## Distance to the site's neighbours of Al2Cu (I4/mcm) as a function of share of Cu replaced by Cd

For Al2Cu (I4/mcm), we searched for the share of Cu replaced by Cd at which the distance to the site's neighbours equals 2.6744 Å to within 0.0010 Å, using r2SCAN as implemented in the unnamed code. Runs could be performed only at 0, 6.25, 12.5 and 25 %.

We started at 25 %, which gives 2.6987 Å. Because the first run was made at an extreme setting and its value came out too high, the search can move in one direction only. With 12.5 %, the result is 2.6780 Å. The last step helped but was not large enough. A run further on, at 0 %, gives 2.5247 Å. The target therefore lies between the results at 0 % and 12.5 %, so the next run is at 6.25 %, between the two. It gives 2.6743 Å. The result falls within the tolerance, which completes the search after four runs.